## A search over the biaxial strain in the (0001) plane for a chosen mean nearest-neighbour distance of MnFe2Co (R3m)

Using CHGNet 0.3.0 in the chgnet package, we seek the biaxial strain in the (0001) plane for which the mean nearest-neighbour distance of MnFe2Co (R3m) comes to 2.431 Å, allowing a tolerance of 0.001 Å. Only the settings -1.5, -1, -0.5 and 0 % were available for the calculations, and any answer must be drawn from them.

A first calculation at 0 % gives 2.436 Å. The value so far was too high. Because stretching a crystal usually moves its atoms apart, the next run used -0.5 %, which gave 2.435 Å. The previous step moved toward the target without reaching it, so we continue to -1 %, which yields 2.431 Å. This lies within the tolerance, so the search ends here.